## Finding the biaxial strain in the (001) plane that gives Si2GeO6 (C2) a chosen volume per atom

Calculations with rigid-ion Morse in LAMMPS seek the biaxial strain in the (001) plane at which the volume per atom of Si2GeO6 (C2) equals 14.27 Å³, within 0.04 Å³. Calculations are available only at 0, +1, +2 and +3 %.

The search starts at +1 %. This gives 14.00 Å³.

The result so far was too low. Since stretching a crystal usually gives it more volume, the next run used +2 %. It gave 14.26 Å³. The result lies within the tolerance. No further runs were needed.